Selecting one of the crystals of four elements by its maximum zone-centre phonon frequency without LO shift

Which of 12 crystals of four elements reaches a maximum zone-centre phonon frequency without LO shift of 315 cm⁻¹, within 20 cm⁻¹? To answer this, I computed the maximum zone-centre phonon frequency without LO shift of one candidate at a time with PET-OMAD-S in UPET 0.3.1. The mean nearest-neighbour distance of every candidate is known from earlier calculations and is given in the following table.

```
candidate    structure  mean nearest-neighbour distance (Å)
ZrTaNbN3          Imm2                                 2.18
TiAlIrRu         F-43m                                 2.61
NbAlAgRu         F-43m                                 2.72
Zr2Ta3Si2C3        R3m                                 2.31
Nb2SbAsO10          Pm                                 1.89
Al2BAsP2          Imm2                                 2.13
NbSiGeC           P3m1                                 2.09
NaMoSO             R3m                                 2.26
In4SbAs2P          R3m                                 2.63
Ga5BP2N4          P3m1                                 1.92
YScInN3           P3m1                                 2.31
Zr2HfMoC4           Cm                                 2.25
```

I chose candidates using a trend seen in earlier results for crystals of four elements: those with a larger mean nearest-neighbour distance mostly have a lower maximum zone-centre phonon frequency without LO shift.

I started the search with Al2BAsP2, whose maximum zone-centre phonon frequency without LO shift came out as 688 cm⁻¹. This is too high, so I turned to a crystal with a larger mean nearest-neighbour distance: TiAlIrRu, whose mean nearest-neighbour distance is 2.61 Å. It gave 324 cm⁻¹. This agrees with 315 cm⁻¹ within the tolerance, so no further candidates needed to be examined.